# Finding the share of Li replaced by Cs at which LiF (rock salt) reaches the wanted mean nearest-neighbour distance

You want to know what share of Li replaced by Cs brings the mean nearest-neighbour distance of LiF (rock salt) to 2.9561 Å, give or take 0.0400 Å. I find out with PBEsol in VASP 6.6.1. The available runs cover 0, 25, 50, 75 and 100 %, with nothing in between.

My first run is at 75 %. It gives 2.8840 Å. That falls short of the target, but one run alone does not show which way to go. At 50 % I get 2.7321 Å.

That step takes me further from the target. I go the other way to 100 % and get 2.9787 Å. It falls within the tolerance, which ends the search after three runs. Interpolating between the runs, exactly 2.9561 Å would come at about 94.0 %.